### Selecting a crystal by ionisation energy from films with (110) faces

Which of 12 films with (110) faces comes to an ionisation energy of 5.5 eV, within 0.1 eV? Calculations with r2SCAN in the unnamed plane-wave code, made one candidate at a time, answer this. I list below the mean nearest-neighbour distance of the candidates, as known from earlier calculations.

| candidate | crystal structure | film | mean nearest-neighbour distance (Å) |
|---|---|---|---|
| InP(110) | – | 8 Å, P at the surface | 2.535 |
| SnO2(110) | Pbcn | 7.3 Å | 1.998 |
| SiGeO4(110) | C222_1 | 10.0 Å | 1.650 |
| Y2Si2O7(110) | C2/m | 16.3 Å | 1.735 |
| LiCl(110) | rock salt | 8.9 Å | 2.445 |
| BeO(110) | P4_2/mnm | 14.7 Å | 1.590 |
| MgHgTe2(110) | I-42d | 6.8 Å | 2.759 |
| Cs4TlCl5(110) | I4 | 7.6 Å | 3.290 |
| SnSeS(110) | Imma | 8.0 Å | 2.561 |
| Bi2SeO6(110) | Ccce | 5.3 Å | 1.863 |
| Ag2O3(110) | Fdd2 | 16.2 Å | 1.983 |
| GaN(110) | zinc blende | 14.6 Å | 1.918 |

Earlier results show a tendency among films with (110) faces: a larger mean nearest-neighbour distance mostly goes with a lower ionisation energy. This served as a guide for the choice.

A first calculation for SnO2(110) gave 7.6 eV. With the result too high, a larger mean nearest-neighbour distance was called for, and MgHgTe2(110) (2.759 Å) came next, giving 5.5 eV. This crystal is the one that was sought, and the search ended after two runs.